The search looked for a maximum zone-centre phonon frequency without LO shift of 252.4 cm⁻¹, within 20.0 cm⁻¹, among 9 crystals that contain scandium. Each candidate was calculated in turn in the unnamed plane-wave code at the PBE level. Values of bulk modulus from earlier calculations were available for all candidates and are given below.

```json
[
  {"candidate": "YSc2In2N5 (Immm)", "bulk modulus (GPa)": 170.49},
  {"candidate": "LuScSi2O7 (C2)", "bulk modulus (GPa)": 149.40},
  {"candidate": "Sc3Al2GaN6 (R3)", "bulk modulus (GPa)": 152.89},
  {"candidate": "YScPb (I4/mmm)", "bulk modulus (GPa)": 59.75},
  {"candidate": "YScAlBiO6 (R3)", "bulk modulus (GPa)": 145.70},
  {"candidate": "YSc4N5 (C2/m)", "bulk modulus (GPa)": 185.61},
  {"candidate": "ScNbInC (P6_3mc)", "bulk modulus (GPa)": 119.25},
  {"candidate": "Y2Sc3AlN6 (C2/m)", "bulk modulus (GPa)": 182.81},
  {"candidate": "La3ScGe3 (P-6m2)", "bulk modulus (GPa)": 55.64}
]
```

Earlier results for crystals that contain scandium showed that those with a higher bulk modulus mostly had a higher maximum zone-centre phonon frequency without LO shift, and this guided the choice of candidates.

1. First, LuScSi2O7 was taken, giving a maximum zone-centre phonon frequency without LO shift of 1060.6 cm⁻¹.
2. A candidate with a lower bulk modulus was needed because the result was too high. La3ScGe3, with 55.64 GPa, gave 241.7 cm⁻¹.

This was the crystal sought, and the search ended after two runs.